The question is which strain along [110] under uniaxial stress gives Cs3Sb (Fm-3m) a mean nearest-neighbour distance of 4.0223 Å, within 0.0010 Å. It was answered by calculations with PET-OMat-S in UPET. Calculations are available only at the following settings: -3, -2, -1 and 0 %.

The first run, at 0 %, gives 4.0459 Å. The value so far is too high. Since stretching a crystal usually moves its atoms apart, the next setting to try is -1 %, which gives 4.0450 Å. The change went the right way but too little. Pushing on to -2 % gives 4.0408 Å. The direction was right, but the step fell short. The next run, at -3 %, gives 4.0216 Å. The search is finished: the result lies within the tolerance, reached in four runs. An interpolation between the runs puts the point where the value equals 4.0223 Å at about -2.96 %.